This search looks for the share of Sn replaced by Pb that brings the volume per atom of TiPtSn (half-Heusler) to 20.446 Å³ within 0.050 Å³. All runs use PBEsol in VASP 6.6.1. The available settings are 0, 25, 50, 75 and 100 %, and runs at settings in between are not possible.

The search begins at 0 %, which gives 19.425 Å³. Too low at the extreme setting means the remaining settings are all on one side. The next run uses 25 % and returns 19.667 Å³. Going further in the same direction, the run at 50 % gives 19.913 Å³. Since the value moved the right way but fell short, 75 % is tried next, with a result of 20.163 Å³. Not far enough yet. Continuing in the same direction to 100 % gives 20.420 Å³. Here the result falls within the tolerance around the target 20.446 Å³, and the search ends.